On the choice of biaxial strain in the (0001) plane for a given band gap of Ba3SrTa2O9 (P-3m1)

Calculations with LDA, performed in VASP 6.6.1, are used to determine the biaxial strain in the (0001) plane at which the band gap of Ba3SrTa2O9 (P-3m1) equals 3.284 eV to within 0.010 eV. Calculations are available only at the following settings: -4.5, -3, -1.5 and 0 %.

The search begins at 0 %, where the result is 3.404 eV. The first run lay at the limit of the available settings, and its value is too high. Of the settings left, -1.5 % is taken next. The result is 3.371 eV. A linear estimate from the last two runs places the target near -5.5 %. The closest setting available is -4.5 %, which yields 3.143 eV. A straight line through the last two results reaches the target at about -2.6 %. The nearest available setting, -3 %, gives 3.281 eV. This is within the tolerance around the target, and no further runs are needed. The search required four runs in total.